### Finding the shear strain between [1-100] and [11-20] that gives BN (wurtzite) a chosen minimum direct gap

Calculations with PBEsol, run in the unnamed plane-wave code, can tell us at which shear strain between [1-100] and [11-20] the minimum direct gap of BN (wurtzite) comes to 7.830 eV, within a tolerance of 0.020 eV. Only the following settings can be computed: 0, +1.12, +2.25 and +3.38 %.

Starting at 0 %, the calculation returns 8.213 eV. The first run already used a setting at one end of the available range, and its result came out too high. That leaves only settings on one side to try, so the next run uses +1.12 %. It gives 8.186 eV. The result has moved toward the target but has not reached it, so we continue to +2.25 % and get 8.020 eV. Following a straight line through the latest two runs leads to roughly +3.5 %. At +3.38 %, the closest setting, the value is 7.822 eV. With this, the target of 7.830 eV is met within the tolerance, and no further runs are needed.